### Selecting a crystal by band gap from crystals of space group Cm

The task is to find, among 14 crystals of space group Cm, one with a band gap of 3.97 eV within 0.20 eV. Candidates are calculated one by one with r2SCAN in VASP 6.6.1. The mean atomic mass of the candidates, known in advance, is listed below.

```
candidate    mean atomic mass (u)
ZrSi2GeO8                    29.0
Al3InO6                      29.2
Zn2Cd9HgS12                  72.0
ScAlGaIn3N6                  47.5
GaB4As5                      48.8
Cd3Te2S                     104.1
Zn5HgTe6                    107.8
NiPt6IrSi8                  102.9
ZrHfSi3Ge                    71.1
LaY2Sc3O9                    39.7
AlBAs2                       46.9
Ge2SnPb                     117.8
Al3GaS6                      34.3
ScAl2Ga3N6                   32.7
```

Earlier results for crystals of space group Cm show that those with a higher mean atomic mass mostly have a smaller band gap. This guides the choice among the candidates.

Starting with GaB4As5, the result is 0.78 eV.

The value is too low. With a lower mean atomic mass of 29.0 u, ZrSi2GeO8 is next and gives 4.42 eV.

By a linear estimate, the target lies at a mean atomic mass of about 31.4 u. The next candidate is ScAl2Ga3N6, nearest at 32.7 u, with a result of 3.22 eV.

This is too low, so the next candidate has a lower mean atomic mass: Al3InO6, at 29.2 u. It gives 4.00 eV.

This crystal meets the target of 3.97 eV within the tolerance and is the one that was looked for.